## Searching crystals that contain titanium for a target density

Among 14 crystals that contain titanium, we want the one whose density lies within 0.200 g/cm³ of 4.837 g/cm³. We calculate the density for one candidate at a time with rev-vdW-DF2, using VASP.

The table below gives the known mean atomic mass of each candidate.

```
candidate           mean atomic mass (u)
Ti4TeSe4S3 (P3m1)                  60.93
ZrTiSeS3 (P3m1)                    52.37
TiTaTe2Se2 (P-6m2)                106.99
Ti2Sn3Se5S5 (Cm)                   67.13
TiH2 (I4/mmm)                      16.63
TiWSe3S (P3m1)                     83.45
TiW2Se6 (R-3)                      98.82
TiBiO3 (P4mm)                      60.97
ZrTiSe4 (P2/m)                     75.83
TiSnS4 (P-3m1)                     49.14
TiSn3S8 (Pm)                       55.04
Zr2TiTe6 (C2/m)                   110.66
TiS2 (CdI2 type)                   37.33
TiW3Se3S5 (P3m1)                   83.05
```

In earlier results for crystals that contain titanium, candidates with a higher mean atomic mass mostly showed a higher density. That trend guides the selection here.

We start with TiSnS4. It gives 3.881 g/cm³. The result falls short, so we pick Ti2Sn3Se5S5, with a higher mean atomic mass of 67.13 u. Its result is 4.802 g/cm³. This crystal meets the target of 4.837 g/cm³ within the tolerance, so it is the one we were looking for, found after two runs.